Finding the biaxial strain in the (001) plane that gave GaN (zinc blende) a set volume per atom

The question was at which biaxial strain in the (001) plane the volume per atom of GaN (zinc blende) came to 11.65 Å³, within 0.01 Å³. This was answered by PBEsol calculations in VASP. Only the settings 0, +1, +2 and +3 % were available for runs.

A first calculation at 0 % gave 11.36 Å³. The value so far was too low. Since stretching a crystal usually gives it more volume, the next run used +1 %, on the side this pointed to, and gave 11.46 Å³. Fitting a straight line to the last two runs gave about +2.9 %. The closest setting on hand, +3 %, was run next and gave 11.65 Å³. The result lay within the tolerance, so the search stopped there.